Which of 12 tin-doped crystals has a substitution energy of 7.22 eV, to within 0.20 eV? To answer this, the substitution energy is calculated candidate by candidate with PBE, using VASP. For each candidate, the change in volume per atom is already known from previous calculations, as the table shows.

<table>
<tr><th>candidate</th><th>crystal structure</th><th>defect</th><th>change in volume (%)</th></tr>
<tr><td>GaInO3</td><td>R-3</td><td>Sn-doped, cell of 40 atoms</td><td>2.7</td></tr>
<tr><td>Al3As2P</td><td>I-4m2</td><td>Sn-doped, cell of 30 atoms</td><td>1.5</td></tr>
<tr><td>Al2GaSb3</td><td>P3m1</td><td>Sn-doped, cell of 24 atoms</td><td>2.8</td></tr>
<tr><td>Li3PO4</td><td>Pmn2_1</td><td>Sn-doped, cell of 32 atoms</td><td>5.6</td></tr>
<tr><td>AlCu3</td><td>Cu3Au type</td><td>Sn-doped, cell of 32 atoms</td><td>3.1</td></tr>
<tr><td>Si3N4</td><td>P6_3/m</td><td>Sn-doped, cell of 28 atoms</td><td>4.2</td></tr>
<tr><td>InSb</td><td>Cmcm</td><td>Sn-doped, cell of 24 atoms</td><td>-0.4</td></tr>
<tr><td>Ga2InAs3</td><td>P3m1</td><td>Sn-doped, cell of 36 atoms</td><td>1.2</td></tr>
<tr><td>Al3Ru2</td><td>I4/mmm</td><td>Sn-doped, cell of 25 atoms</td><td>1.9</td></tr>
<tr><td>ZnAlInS4</td><td>R3m</td><td>Sn-doped, cell of 28 atoms</td><td>0.8</td></tr>
<tr><td>YPtSb</td><td>half-Heusler</td><td>Sn-doped, cell of 24 atoms</td><td>0.3</td></tr>
<tr><td>ScGaCu2O4</td><td>P-3m1</td><td>Sn-doped, cell of 32 atoms</td><td>2.2</td></tr>
</table>

In earlier results for tin-doped crystals, those with a larger change in volume per atom have mostly shown a higher substitution energy too, and the selection of candidates relies on this. The search starts with Sn-doped Al3Ru2, whose substitution energy is calculated to be 1.20 eV. This is too low, so the next candidate should have a larger change in volume per atom. We choose Sn-doped Li3PO4, whose change in volume per atom is 5.6 %, and obtain 7.24 eV. The crystal therefore matches the target within the tolerance and is the one the search was looking for.